Using LDA in VASP, we work through 10 crystals of space group Pm, one at a time, in search of a maximum atomic spin moment of 1.3 μB within 0.1 μB. For each candidate, the mean nearest-neighbour distance is already known from earlier calculations:

| candidate | mean nearest-neighbour distance (Å) |
|---|---|
| Mn4CoIr3Si4 | 2.349 |
| Mn3Re3Sn2 | 2.512 |
| Mn2Fe5PtB4 | 2.056 |
| MnCdSb2S2 | 2.425 |
| Mg2Zn4CdCuO8 | 1.953 |
| TaNbV2O8 | 1.919 |
| Mn2Fe5NiB4 | 2.071 |
| Mn4Co3IrSi4 | 2.280 |
| MgZn2CuO4 | 1.931 |
| Fe2CoNiB4 | 1.941 |

Earlier results for crystals of space group Pm show that those with a larger mean nearest-neighbour distance mostly have a larger maximum atomic spin moment. This guides the choice of candidates.

For the first candidate, Fe2CoNiB4, the calculation yields 0.5 μB. To bring the result up, we take a crystal with a larger mean nearest-neighbour distance, namely Mn2Fe5NiB4 at 2.071 Å. Its result is 1.3 μB. This crystal meets the target of 1.3 μB, and the search stops.